Calculations with optB86b-vdW in VASP are used to identify which of 11 crystals that contain sulfur reaches an effective electron mass of 0.38 mₑ, within 0.02 mₑ. The candidates are treated one at a time. All structures entered the calculations already relaxed, the relaxation having been done with PBE+D3(BJ).

The following table gives the minimum direct gap for every candidate, taken from earlier calculations.

| candidate | minimum direct gap (eV) |
|---|---|
| TaReS4 (Pm) | 1.4 |
| YBiSe2S (R3m) | 1.2 |
| In4Se3S (P3m1) | 0.3 |
| Ga4Se3S (P3m1) | 0.8 |
| BiSbTe2S (R3m) | 0.5 |
| WSeS (R3m) | 1.8 |
| Ga3InSe3S (P3m1) | 0.7 |
| Ga3InSe2S2 (P3m1) | 0.9 |
| WMoSe2S2 (P3m1) | 1.5 |
| In2SeS (P-3m1) | 0.5 |
| MoSeS (R3m) | 1.6 |

The choice of candidates is guided by a trend seen in earlier results for crystals that contain sulfur, in which a larger minimum direct gap is mostly accompanied by a larger effective electron mass.

The first calculation, for Ga3InSe3S, yields 0.11 mₑ. Since the value is too low, the next candidate should have a larger minimum direct gap. TaReS4, with 1.4 eV, gives 0.67 mₑ. Linear estimation gives a minimum direct gap of about 1.0 eV for the target. Among the candidates left, Ga3InSe2S2 lies nearest at 0.9 eV, and its result is 0.13 mₑ. The target should lie near a minimum direct gap of 1.1 eV, by a straight line through the last two results. YBiSe2S has 1.2 eV, the nearest value left. The calculation gives 0.27 mₑ. After four runs, the search closes without a match. Taken together with the rule that guided it, the results point to a crystal whose minimum direct gap lies between 1.2 eV and 1.4 eV, yet none of the remaining candidates falls in that range. The nearest result was that of YBiSe2S, at 0.27 mₑ.